## Search over biaxial strain in the (001) plane for a target Debye temperature of B3AsN2 (I-4m2)

The task was to determine at which biaxial strain in the (001) plane B3AsN2 (I-4m2) has a Debye temperature of 1143.5 K to within 2.0 K. I answered it with PBEsol runs in Quantum ESPRESSO. Only the settings -1.6, -0.8, 0, +0.8 and +1.6 % are open to me for calculations.

Starting point: +1.6 %, result 1107.2 K. I started at the end of the available range and got a value that was too low. That leaves only the settings on one side, and I continued with +0.8 %, which gave 1120.3 K. A straight line through the last two runs reaches the target at about -0.62 %. The nearest available setting is -0.8 %, which gave 1143.2 K. The result lies within the tolerance of the target, so no further runs are needed.